The task is to determine the share of Si replaced by Ge at which the density of WSi2 (I4/mmm) reaches 12.141 g/cm³, within 0.100 g/cm³. This is addressed by calculations with vdW-DF3-opt1 in Quantum ESPRESSO. Only the following settings can be evaluated: 0, 12.5, 62.5, 87.5 and 100 %.

The first run, at 12.5 %, gives 10.092 g/cm³. This is below the target. As a single run does not show in which direction to move, a second run is made at 87.5 %. It gives 11.923 g/cm³. The linear estimate based on the last two runs is approximately 96 %. The closest setting that can be used is 100 %, and it yields 12.205 g/cm³. The result agrees with the target of 12.141 g/cm³ within the tolerance, so no further runs are needed.